A crystal with a given maximum atomic spin moment among films with (110) faces that contain palladium

This section looks for a maximum atomic spin moment of 2.25 μB among 12 films with (110) faces that contain palladium, with a tolerance of 0.10 μB. Calculations use r2SCAN in the unnamed code and are done one by one. Before these calculations, all structures had been relaxed with PBEsol.

The density of states near the Fermi level of each candidate is known from earlier calculations:

\begin{tabular}{lrrr}
\hline
candidate & crystal structure & film & DOS within 0.2 eV of the Fermi level (states/eV per atom) \\
\hline
CoPd(110) & Pmmm & 4.2 Å & 0.8 \\
Mn2NiPd(110) & – & 8 Å, Mn at the surface & 0.5 \\
Ni3Pd(110) & Pmmm & 8.3 Å & 1.1 \\
Mn2FeCuPd2Si2(110) & – & 8 Å, Cu at the surface & 0.4 \\
NiPd(110) & – & 9 Å, Pd at the surface & 1.2 \\
Ni5Pd3Pt2(110) & – & 9 Å, Pt at the surface & 1.1 \\
Mn2FeCoPd2Si2(110) & – & 8 Å, Co at the surface & 0.4 \\
MnFePdSi(110) & F-43m & 8.2 Å & 0.6 \\
MnCoNiPd(110) & Pmm2 & 4.2 Å & 0.7 \\
MnCrNiPd(110) & – & 8 Å, Cr at the surface & 0.7 \\
Ni6AuPd(110) & – & 8 Å, Au at the surface & 1.0 \\
CoNiPd2(110) & Pmm2 & 8.5 Å & 0.9 \\
\hline
\end{tabular}

Earlier data on films with (110) faces that contain palladium show a trend. A higher density of states near the Fermi level mostly comes with a smaller maximum atomic spin moment.

First candidate: Ni6AuPd(110). Result: 0.91 μB.

The result falls short of the target. We move to MnCoNiPd(110), with a lower density of states near the Fermi level of 0.7 states/eV per atom, and get 3.89 μB.

From a straight line through the last two points, the target lies near a density of states near the Fermi level of 0.9 states/eV per atom. We take CoNiPd2(110), at 0.9 states/eV per atom, and get 2.22 μB.

This meets the target of 2.25 μB. The search ends here.